## Finding the share of Ga replaced by Al that gives Ga4BiSb3 (Pmm2) a target lattice parameter a

The task is to find the share of Ga replaced by Al that gives Ga4BiSb3 (Pmm2) a lattice parameter a of 4.403 Å, to within 0.001 Å. The runs use PET-MAD-S 1.6 in UPET. Calculations are available only at the following settings: 0, 25, 50, 75 and 100 %.

We start at 0 % and obtain 4.377 Å. The opening run took the outermost setting and fell short of the target. This leaves a single direction open. Moving to 50 % gives 4.390 Å.

The linear estimate from the last two runs is about 100 %. We take 100 %, the nearest setting available, and obtain 4.403 Å. With this value inside the tolerance, no further runs are needed.